The question is which of 15 crystals that contain yttrium comes within 0.20 eV of a minimum direct gap of 4.95 eV. Calculations with HSE06@PBE in GPAW check one candidate at a time. All structures were relaxed with PBEsol before these calculations.

The mean atomic mass of every candidate is already known:

| candidate | structure | mean atomic mass (u) |
|---|---|---|
| Y2SiGeO7 | C2/m | 35.5 |
| Y2ZnSe4 | spinel | 79.9 |
| YAlO3 | P6_3/mmc | 32.8 |
| CsY2AsC | P4mm | 79.5 |
| KYMgN2 | P-4m2 | 36.1 |
| YGa3In2N6 | P3m1 | 51.0 |
| Y2Hf2O7 | Fd-3m | 58.8 |
| Y3AlO6 | R3 | 39.0 |
| YNbO4 | I-4m2 | 41.0 |
| Y3CF5 | P-62m | 41.5 |
| YAgSO | P3m1 | 61.2 |
| LiYSe2 | R-3m | 63.4 |
| Na2YTe2F | Cmmm | 68.2 |
| Y2O3 | P-42_1c | 45.2 |
| Y4AlInN6 | P3m1 | 48.5 |

In crystals that contain yttrium, a higher mean atomic mass usually comes with a smaller minimum direct gap, according to earlier results. The search relies on this.

For Na2YTe2F, the first candidate, the calculation gives 2.10 eV.

The value is too low. Next comes Y2O3, with a lower mean atomic mass of 45.2 u, and it gives 5.03 eV.

The value falls within the tolerance, which makes this the crystal the search looks for.